At which biaxial strain in the (0001) plane does AlGa2N3 (P3m1) attain a minimum direct gap of 2.35 eV within 0.01 eV? I address this question with PBEsol in VASP. Calculations were feasible at -2, -1, 0, +1 and +2 % and at no other setting.

I begin at 0 %, where I find 2.40 eV. This is too high, and a single run does not show which direction to take, so I run a second calculation at +2 %. It gives 2.24 eV. From a linear estimate based on the last two runs, I expect the target near +0.6 %. I run the closest available setting, +1 %, and obtain 2.35 eV. The result agrees with 2.35 eV within the tolerance, which concluded the search. In total I made three runs.

Below, the runs appear in the order of their execution.

<table>
<tr><th>strain (%)</th><th>minimum direct gap (eV)</th></tr>
<tr><td>0</td><td>2.40</td></tr>
<tr><td>2</td><td>2.24</td></tr>
<tr><td>1</td><td>2.35</td></tr>
</table>